The task is to find, among 12 point defects in crystals that contain antimony, one with a change in volume per atom of -0.5 % within 0.1 %. Each candidate is calculated in turn with PET-OMAD-S in UPET.

Known distances to the site's neighbours of the candidates, from earlier calculations, are listed below.

| candidate | crystal structure | defect | mean distance to neighbours (Å) |
|---|---|---|---|
| GaInSbP | P3m1 | 25% Si | 2.47 |
| InAlSb2 | P-4m2 | 12.5% Pb, +1% biaxial strain in the (001) plane | 2.92 |
| AlGa3Sb2As2 | P-4m2 | 16.7% Zn | 2.46 |
| AlIn4Sb4As | R3m | Hg-doped, cell of 30 atoms | 2.76 |
| Al2Ga3SbAs4 | R3m | 25% Se | 2.52 |
| In4SbAs3 | P-42m | 16.7% Se, +3% biaxial strain in the (001) plane | 2.79 |
| Nb6AlSb | Pm-3 | 25% Pb | 2.98 |
| Al2In2Sb3As | R3m | Pb-doped, cell of 32 atoms | 2.87 |
| Ga2In3Sb4As | R3m | 11.1% Pb | 2.88 |
| Al2SbAs | R3m | Ge-doped, cell of 28 atoms | 2.43 |
| Ga5SbAs4 | R3m | Si-doped, cell of 30 atoms | 2.41 |
| Al2GaSb3 | Imm2 | Si-doped, cell of 30 atoms | 2.44 |

Guide for the choice: in earlier results for point defects in crystals that contain antimony, the change in volume per atom is mostly larger where the distance to the site's neighbours is larger.

Candidate one, Si-doped Al2GaSb3, has a change in volume per atom of -1.6 %.

To bring the value up, Hg-doped AlIn4Sb4As is taken next, since its distance to the site's neighbours is larger (2.76 Å). The result is -0.3 %.

Too high. Next is GaInSbP with 25% Si, chosen for its smaller distance to the site's neighbours of 2.47 Å, and it gives -0.5 %.

The search therefore ends here, after three runs, with the crystal that reaches -0.5 %.